We search 9 crystals that contain platinum for a Fermi velocity of 2.82 ×10⁵ m/s within 0.05 ×10⁵ m/s, running AM05 in Elk 10.4.9 for one candidate after another. All calculations start from structures relaxed with PBEsol. The mean atomic mass is available for each candidate beforehand:

\begin{tabular}{lr}
\hline
candidate & mean atomic mass (u) \\
\hline
InPt3 (Cu3Au type) & 175 \\
PtWMo2 (P4/mmm) & 143 \\
AuPt3 (Cu3Au type) & 196 \\
NiPdPtRu (Pmmm) & 115 \\
Ta2PtW (P4/mmm) & 185 \\
NiPt (P4/mmm) & 127 \\
Ti2PtW (P4/mmm) & 119 \\
Ti2ZnPt (P4/mmm) & 89 \\
Pt3Sn (Cu3Au type) & 176 \\
\hline
\end{tabular}

Among crystals that contain platinum, a higher mean atomic mass has mostly gone with a higher Fermi velocity in earlier results. The search uses this to pick candidates. For InPt3, the first candidate, the calculated Fermi velocity is 3.89 ×10⁵ m/s. Above the target, so the search turns to a lower mean atomic mass. PtWMo2, at 143 u, yields 6.03 ×10⁵ m/s. PtWMo2 goes against the rule of thumb: its result is further from the target, so other factors besides the mean atomic mass matter. Since the value is too high, we choose NiPdPtRu, whose mean atomic mass is lower at 115 u. The result is 2.86 ×10⁵ m/s. The search ends with NiPdPtRu, at 2.86 ×10⁵ m/s against a target of 2.82 ×10⁵ m/s, after three runs.